Selecting among crystals with the Heusler structure by longitudinal speed of sound

Which of 11 crystals with the Heusler structure reaches a longitudinal speed of sound of 6.405 km/s, to within 0.100 km/s? Candidates are calculated in turn with PET-OMat-S in UPET 0.3.1.

The search can draw on the mean atomic mass, which is known for every candidate:

| candidate | mean atomic mass (u) |
|---|---|
| Ti2PtMo | 97 |
| TiMn2Mo | 63 |
| LiAlAg2 | 62 |
| NbAlRu2 | 81 |
| FeRu2Sn | 94 |
| Mn2ReSi | 81 |
| Al2CoRu | 53 |
| Li2TlPb | 106 |
| AlRu2Mo | 81 |
| Ti2NbPt | 96 |
| V2WMo | 95 |

Within crystals with the Heusler structure, those with a higher mean atomic mass have mostly shown a lower longitudinal speed of sound in earlier results, and the selection follows this rule.

1. TiMn2Mo comes first and gives 6.626 km/s.
2. A value that is too high calls for a higher mean atomic mass, so NbAlRu2, whose mean atomic mass is 81 u, is calculated next, giving 6.465 km/s.

This crystal meets the target of 6.405 km/s, so the search ends after two runs.